## Pressure as a means of setting the melting point of PbClF (P4/nmm)

The question addressed here is what pressure gives PbClF (P4/nmm) a melting point of 1130.6 K, allowing a deviation of 30.0 K. It is answered by calculations with PBEsol in VASP 6.6.1. Melting was simulated with a machine-learned potential, and the result corrected to PBEsol. The available settings are limited to 0, 2, 4 and 6 GPa.

The value obtained at 0 GPa, the starting point, is 694.9 K. With the first run at the outermost setting and its value too low, only settings on the opposite side are left to consider. The next run, at 4 GPa, gives 1114.0 K. The result is within the tolerance, so no further runs are needed. The search required two runs in total.